# Candidates among films that contain silicon for a required minimum direct gap

The question is which of 12 films that contain silicon has a minimum direct gap of 3.91 eV, within 0.10 eV. Candidates were calculated one after another with PBEsol using Quantum ESPRESSO 7.5. The mean nearest-neighbour distance of each candidate, as known from earlier calculations, is listed in the following table.

```
candidate        crystal structure                   film  mean nearest-neighbour distance (Å)
CdSiP2(11-20)                  R3m                  7.8 Å                               2.2714
ZnSiS3(010)                     Cc                 11.1 Å                               2.1172
Mg2Si(110)            antifluorite                  8.9 Å                               2.6937
CdSiAs2(11-20)                 R3m                  4.1 Å                               2.3646
MgSiN2(100)                 Pna2_1                 10.6 Å                               1.7815
Si15P2N18(0001)                  –  7 Å, P at the surface                               1.7129
MgSiO3(001)                   C2/c                  4.9 Å                               1.6968
BaSiN2(001)                   Cmce                  7.6 Å                               1.9384
SiO2(0001)                  P3_121                 16.4 Å                               1.6053
Si5S2O8(001)                     –  9 Å, S at the surface                               1.6622
LiSiNO(100)                 Pca2_1                 10.4 Å                               1.6968
NaScSi2O6(001)                C2/c                  5.1 Å                               1.7083
```

Among films that contain silicon, a larger mean nearest-neighbour distance has been found in earlier results to go mostly with a smaller minimum direct gap, and the choice of candidates was guided accordingly.

The first candidate is CdSiAs2(11-20), whose minimum direct gap was calculated as 1.14 eV. As the value fell short of the target, SiO2(0001), whose mean nearest-neighbour distance is smaller at 1.6053 Å, was calculated next and gave 3.89 eV. The result matches the target of 3.91 eV, and the search among the crystals was ended.